The aim is to find, among 15 crystals of space group Immm that contain oxygen, one with a mean nearest-neighbour distance of 2.1753 Å, to within 0.0100 Å. Candidates are calculated one after another with PBE, using VASP. Each candidate's mean atomic mass is known beforehand:

| candidate | mean atomic mass (u) |
|---|---|
| PdPb2O3 | 94.8 |
| Mg3Zn2O5 | 28.4 |
| FePb2O3 | 86.4 |
| Ta3CrO8 | 60.2 |
| Hf2SiGeO8 | 48.8 |
| ZnCu2O3 | 40.1 |
| Sr2CuO3 | 47.8 |
| HfTiGe2O8 | 41.6 |
| SiSn3O8 | 42.7 |
| ZrHfS3O | 63.6 |
| TaNbV2O8 | 42.0 |
| GeSn3O8 | 46.4 |
| CuPb2O3 | 87.7 |
| Mg3Sn2O5 | 39.0 |
| Hf2TiO6 | 55.6 |

Earlier results for crystals of space group Immm that contain oxygen show that those with a higher mean atomic mass mostly have a larger mean nearest-neighbour distance. This guides the choice of the next candidate.

First calculated: HfTiGe2O8, giving 1.9486 Å.

The result is too low. We move to a crystal with a higher mean atomic mass, FePb2O3 (86.4 u), which gives 2.1607 Å.

A straight line through the last two results puts the target at a mean atomic mass of about 89.5 u. Of the crystals left, CuPb2O3 comes nearest, at 87.7 u, and gives 2.1807 Å.

This crystal is the one that was looked for, so the search stops here.